Using VASP with r2SCAN, we locate the pressure at which YSc2N3 (Immm) reaches a maximum zone-centre phonon frequency without LO shift of 563 cm⁻¹ to within 1 cm⁻¹. The available settings are limited to 0, 2, 4, 6 and 8 GPa.

Our starting point is 0 GPa, with a result of 556 cm⁻¹. Since the first run starts from the edge of the range and gives too low a value, the search can only move one way. The run with 4 GPa follows and gives 569 cm⁻¹. A linear estimate from the last two runs places the target near 2.2 GPa. We run the closest available setting, 2 GPa, and obtain 563 cm⁻¹. The result meets the target of 563 cm⁻¹ within the tolerance, so the search stops after three runs.